This page tracks a search: what strain along [11-20] under uniaxial stress brings the volume per atom of K2BrCl (R-3m) to 35.05 Å³, to within 0.03 Å³? The calculations use PBE in GPAW. We pick the answer from -1.5, 0, +1.5 and +3 %, because those are the only settings we can run.

Starting at 0 %, we obtain 34.63 Å³. The current value is too low. Physics tells us that stretching a crystal usually gives it more volume. On that basis we pick +3 % next and get 35.03 Å³. With this result inside the tolerance, the search is complete.